I want the ionisation energy of C (P6_3/mmc) to come to 3.131 eV, within 0.020 eV, and I search for the thickness of a hydrogen-capped film with (0001) faces that achieves this with PBE+D3 calculations in GPAW. Before these calculations, I relaxed the crystal structures with a different method, r2SCAN. For this exercise, runs are possible at 6.2, 8.3, 10.4 and 12.5 Å only.

Starting at 12.5 Å, I obtain 3.069 eV. My first run already used a setting at one end of the range, and its value came out too low. That leaves only settings on one side, so I try 8.3 Å next. It gives 3.248 eV. The target lies between the results at 8.3 Å and 12.5 Å, so I try 10.4 Å, which lies between them. It gives 3.138 eV. That is close enough to 3.131 eV, and the search ends.